Find the pressure at which ZrSnPb2O6 (R3m) has a lattice parameter a of 5.6824 Å, within 0.0040 Å. The runs use LDA in CP2K 2026.2. Only the settings 0, 2.5, 5 and 7.5 GPa can be used for runs.

We begin at 0 GPa and obtain 5.7600 Å.
The value is too high. We know that pressure usually shortens the lattice parameters, so 5 GPa is the setting to try, and it yields 5.7060 Å.
A linear estimate gives about 7.2 GPa. The nearest setting that can be run is 7.5 GPa. It gives 5.6817 Å.
Close enough to 5.6824 Å, within the tolerance. Done.